The aim of this search is to find the share of K replaced by Rb at which the volume per atom of K3AuO (Pm-3m) reaches 29.4 Å³, within 0.2 Å³. Each run is a PBEsol calculation in Quantum ESPRESSO. Runs are available only at the following settings: 0, 33.3, 66.7 and 100 %.

A first run is made at 66.7 %. It gives 31.0 Å³. The value so far is too high, but one run gives no direction. A second run at 33.3 % gives 29.4 Å³. This meets the target: at 33.3 %, the result is 29.4 Å³. In total, two runs were needed.